**Searching crystals that contain oxygen for a chosen transverse speed of sound**

We looked among 12 crystals that contain oxygen for one whose transverse speed of sound came to 3.87 km/s, within 0.10 km/s, calculating one candidate after another with PBEsol in the unnamed code.

Earlier calculations had already given the volume per atom of each candidate, as listed below.

| candidate | structure | volume per atom (Å³) |
|---|---|---|
| Ac4BrCl3O4 | I4mm | 21.233 |
| CaHgSO | P6_3mc | 19.400 |
| Rb2PbO2 | P2_12_12_1 | 24.553 |
| WO | Pm-3m | 11.486 |
| ScAlO3 | cubic perovskite | 9.397 |
| TiZn2Ni2SiO8 | Imm2 | 9.913 |
| Sr2NbAlO6 | P4/mmm | 11.938 |
| MoSnO4 | Cmmm | 11.810 |
| KBaTa2O6 | Fm-3m | 13.077 |
| Ga2O3 | R-3c | 9.708 |
| Lu2Zr2O7 | Fd-3m | 12.591 |
| Sr2Nb2O7 | C2/m | 17.554 |

This rule held for crystals that contain oxygen in earlier results: those with a larger volume per atom mostly had a lower transverse speed of sound. It shaped the order of the search.

First came Sr2Nb2O7, and its transverse speed of sound turned out to be 2.40 km/s.

With the result too low, the next pick was WO, whose volume per atom was smaller at 11.486 Å³. It gave 2.88 km/s.

Since the value was below the target, ScAlO3 was tried next, with a smaller volume per atom of 9.397 Å³. The result was 5.71 km/s.

Joining the last two results with a straight line suggested a volume per atom near 10.755 Å³. TiZn2Ni2SiO8, at 9.913 Å³, was the nearest remaining choice and gave 3.49 km/s.

That was too low, so the next candidate had a smaller volume per atom: Ga2O3, with 9.708 Å³. It gave 3.87 km/s.

That was close enough to 3.87 km/s, so this crystal was the one the search had been looking for. It took five runs.